## The maximum zone-centre phonon frequency without LO shift of crystals of space group P-43m and a search for a target value

This part looks for a crystal among 9 crystals of space group P-43m whose maximum zone-centre phonon frequency without LO shift is 618 cm⁻¹, with a tolerance of 20 cm⁻¹. Candidates are calculated one after the other with PBEsol, using VASP.

For each candidate, the bulk modulus has been calculated before, and the values are given in the table below.

```
candidate  bulk modulus (GPa)
Na3LiBr4                15.88
Hg4Se3S                 53.44
Zn3BeTe4                53.08
Al3BN4                 231.97
Mg4VN4                 133.18
Cs4SnS4                 14.98
SiGe3C4                194.88
NbAg3S4                 29.76
AlB3P4                 136.19
```

Among crystals of space group P-43m, a higher bulk modulus has mostly been found together with a higher maximum zone-centre phonon frequency without LO shift in earlier results, so this helped decide which candidate to try next.

1. For the first candidate, Hg4Se3S, the calculated maximum zone-centre phonon frequency without LO shift is 234 cm⁻¹.
2. The result lies below the target, so SiGe3C4 is tried next, as its bulk modulus is higher (194.88 GPa). It gives 776 cm⁻¹.
3. The last two results give a straight line. The target lies at a bulk modulus of about 153.65 GPa. Of the candidates left, AlB3P4 is closest (136.19 GPa). It gives 698 cm⁻¹.
4. The result lies above the target, so Mg4VN4 is tried next, as its bulk modulus is lower (133.18 GPa). It gives 607 cm⁻¹.

This matches the target of 618 cm⁻¹ within the tolerance, so the search among the crystals ends here.